Among 10 crystals that contain tellurium, which one has a band gap of 1.8 eV to within 0.1 eV? We calculate the band gap with HSE06 in VASP, taking one candidate at a time. These calculations start from structures relaxed with PBEsol, not with the method used for the properties themselves. The mean atomic mass of each candidate is already known and is listed in the table below.

\begin{tabular}{lr}
\hline
candidate & mean atomic mass (u) \\
\hline
BeCd4Te5 (R3m) & 109.67 \\
Al2Te3 (I4\_1md) & 87.35 \\
Ba2NbSbTe6 (P-3m1) & 125.49 \\
Zn2Be2Te2SeS (P3m1) & 64.38 \\
MnZnTe2 (R-3m) & 93.88 \\
Zn4TeS3 (P-43m) & 60.66 \\
HgTe (P3\_121) & 164.09 \\
Cd6TeSe4S (P3m1) & 95.83 \\
InTe (Pnnm) & 121.21 \\
AgSbTe2 (R-3m) & 121.21 \\
\hline
\end{tabular}

We know from earlier results that, within crystals that contain tellurium, a higher mean atomic mass usually comes with a smaller band gap, and we let this guide the choice.

Our first calculation is for InTe, and the result is 0.0 eV. Since the value is too low, we choose Zn4TeS3, which has a lower mean atomic mass of 60.66 u. The calculation yields 2.3 eV. A linear estimate based on the last two points places the target at a mean atomic mass of roughly 73.82 u. We therefore calculate Zn2Be2Te2SeS, whose mean atomic mass of 64.38 u is closest, and obtain 1.9 eV. The search ends with Zn2Be2Te2SeS, whose value of 1.9 eV meets the target after three runs.